Finding the shear strain between [001] and [100] at which BaSrZr2O6 (P4/mmm) reaches a target mean nearest-neighbour distance

At which shear strain between [001] and [100] does the mean nearest-neighbour distance of BaSrZr2O6 (P4/mmm) reach 2.253 Å, within 0.001 Å? Calculations with rigid-ion Morse in LAMMPS 22 Jul 2025 are used to find it. Calculations are limited to 0, +2.25, +4.5 and +6.75 %.

The search begins at 0 %, which gives 2.257 Å. The value from the first run, taken at a range limit, exceeds the target. The search continues on the one open side with +2.25 %, which gives 2.253 Å. This is within the tolerance, and the search ends after two runs.